Among 9 crystals of space group R-3m, one is to be found whose density equals 3.5 g/cm³ within a tolerance of 0.3 g/cm³. The candidates are calculated one after another, with PBEsol in GPAW 26.7.0. Below, each candidate is listed together with its known mean atomic mass.

```
candidate   mean atomic mass (u)
ScZrH4                      23.4
KNa4AgSb2                   60.3
AuSn                       157.8
Li3Ga2                      32.1
CdSnS2                      73.8
HfTa2Nb2C5                  78.6
Ag2Bi                      141.6
AlGaAg                      68.2
Ru3Pb2Se2                  125.1
```

The selection is guided by earlier results for crystals of space group R-3m, in which a higher mean atomic mass mostly accompanies a higher density.

1. A first calculation is made for AuSn, giving 11.8 g/cm³.
2. As the result is too high, KNa4AgSb2 is taken next, its mean atomic mass of 60.3 u being lower. The calculation gives 3.4 g/cm³.

The search is concluded here, as this crystal gives the required value.